Using r2SCAN in VASP 6.6.1, we calculate the c-axis lattice thermal conductivity at 300 K of 8 crystals of two elements one at a time until we find one at 19 W/(m K), within 3 W/(m K).

Below is the mean atomic mass of each candidate, which is available before any of the new calculations.

```
candidate	structure	mean atomic mass (u)
Si2Sn	I4_1/amd	58.3
GeTe	R3m	100.1
Si7Ge	R3m	33.7
Si7Sn	R3	39.4
AlN	NiAs type	20.5
MgTe	wurtzite	76.0
Si9C	I-4	26.5
MgS	P4_2/mnm	28.2
```

A useful guide comes from earlier results for crystals of two elements: where the mean atomic mass is higher, the c-axis lattice thermal conductivity at 300 K is mostly lower.

We started with Si9C, which gives 91 W/(m K).

The target lies lower, so we went to a crystal with a higher mean atomic mass: GeTe, at 100.1 u, which gives 2 W/(m K).

That is too low, so the next candidate should have a lower mean atomic mass. We chose MgTe, whose mean atomic mass is 76.0 u, and it gives 18 W/(m K).

With this value inside the tolerance, the search is complete and this crystal is the answer.